We look for the strain along [11-20] under uniaxial stress at which Al2GaInO6 (R3) has a transverse strain of -0.90 %. A deviation of up to 0.09 % is accepted. Each run is a SevenNet-0+D3(BJ) calculation with SevenNet. The list of possible settings is fixed: -3, -1.5, +1.5 and +3 %. Runs at other settings are not possible.

At -3 %, the first calculation gives 1.00 %. So far the result is too high. From physics, a crystal that is stretched in one direction usually shrinks across it. The next setting is chosen on the side this points to. +1.5 % gives -0.45 %. A straight line through the last two points hits the target near +2.9 %. Running at +3 %, the closest setting, gives -0.86 %. This value is close enough to the target of -0.90 %. The search took three runs.